**Finding a crystal with a target substitution energy among bromine-doped crystals**

We want to find which of 15 bromine-doped crystals has a substitution energy of 2.568 eV, within 0.200 eV. We calculate the substitution energy for one candidate at a time with PBEsol in Quantum ESPRESSO. The following table shows the change in volume per atom of the candidates, which earlier calculations provide.

| candidate | crystal structure | defect | change in volume (%) |
|---|---|---|---|
| TlCl | Cmcm | Br-doped, cell of 24 atoms | 1.01 |
| Zn6SeS5 | P3m1 | Br-doped, cell of 48 atoms | 1.68 |
| PdSbSe | P2_13 | Br-doped, cell of 24 atoms | 1.17 |
| SrLaAlO4 | I4mm | Br-doped, cell of 35 atoms | 4.13 |
| SrCl2 | Pnnm | Br-doped, cell of 24 atoms | 1.35 |
| Cs2TiCl6 | Fm-3m | Br-doped, cell of 36 atoms | 0.68 |
| Cd2SeS | R3m | Br-doped, +0.5% biaxial strain in the (0001) plane, cell of 28 atoms | 1.74 |
| Zn3Hg3Se2S4 | P3m1 | Br-doped, cell of 36 atoms | 1.21 |
| TiWCS | P-6m2 | Br-doped, cell of 32 atoms | 1.76 |
| InMo6Se8 | R-3 | Br-doped, cell of 30 atoms | 0.78 |
| KCu4S3 | P4/mmm | Br-doped, cell of 32 atoms | 3.97 |
| RuO2 | P4_2/mnm | Br-doped, cell of 24 atoms | 5.48 |
| PdSe2 | Pa-3 | Br-doped, cell of 24 atoms | 0.39 |
| CdO | rock salt | Br-doped, cell of 32 atoms | 5.21 |
| PdTe2 | CdI2 type | Br-doped, +0.8% biaxial strain in the (0001) plane, cell of 27 atoms | 0.26 |

To choose the next candidate, I rely on earlier results for bromine-doped crystals: those with a larger change in volume per atom mostly have a higher substitution energy. The search opens with Br-doped Zn3Hg3Se2S4, which gives -0.032 eV. The value falls short of the target. We therefore try Br-doped KCu4S3, which has a larger change in volume per atom of 3.97 %, and obtain 0.194 eV. This is below the target, so we pick a crystal with a larger change in volume per atom next: Br-doped CdO, with a change in volume per atom of 5.21 %. It gives 2.485 eV. That is close enough to 2.568 eV, and the search ends with this crystal.